For Ga4TeSeS2 (P3m1), the mean nearest-neighbour distance should be 2.4552 Å, within 0.0010 Å. Which biaxial strain in the (0001) plane gives this? PBE+D3(BJ) calculations in GPAW 26.7.0 are used to find out. We can run the calculation at -0.8, 0, +0.8 and +1.6 % only.

Start at 0 %. The result is 2.4493 Å.

The value so far is too low. We know that stretching a crystal usually moves its atoms apart. So the next setting is +1.6 %. It gives 2.4627 Å.

A straight line through the last two runs reaches the target at about +0.70 %. The nearest available setting is +0.8 %. It gives 2.4559 Å.

This is within the tolerance of the target value. We stop here after three runs.